The question: at which biaxial strain in the (001) plane does the volume per atom of In3SbAsP (Imm2) reach 28.906 Å³, within 0.020 Å³? We answer it with PBEsol+D3 calculations in SIESTA. The available settings are -0.75, 0, +0.75 and +1.5 %. No other values can be run.

Starting at 0 % gives 29.073 Å³. So far the value is too high. Physics helps here: stretching a crystal usually gives it more volume. The next run therefore uses −0.75 % and gives 28.895 Å³. This is within the tolerance. The search ends after two runs.